The aim is to identify, among 12 crystals of space group R3m, a crystal whose shear modulus is 21.8 GPa to within 1.0 GPa. Candidates are calculated one after another with PET-MAD-S 1.6+D3(BJ) using UPET. Values of mean nearest-neighbour distance from earlier calculations are available for all candidates and are shown here.

```
candidate   mean nearest-neighbour distance (Å)
Ga5AsP4                                    2.35
Ga3In2As4P                                 2.45
MoS2                                       2.40
Al2TeSe                                    2.55
Al5AsP4                                    2.37
In6BAs7                                    2.51
VAlC2                                      1.89
Ga6InAs7                                   2.45
Al2GaIn2P5                                 2.39
In2TeSe                                    2.74
MgZn4SeS4                                  2.35
ScBiTe3                                    2.95
```

Earlier results for crystals of space group R3m show that those with a larger mean nearest-neighbour distance mostly have a lower shear modulus. This guides the choice of the next candidate.

Ga5AsP4 is taken first. Its shear modulus comes out as 48.2 GPa. As the result exceeds the target, the next candidate should have a larger mean nearest-neighbour distance. ScBiTe3, with 2.95 Å, yields 22.5 GPa. With this result the target of 21.8 GPa is met within the tolerance, and this crystal is therefore the answer.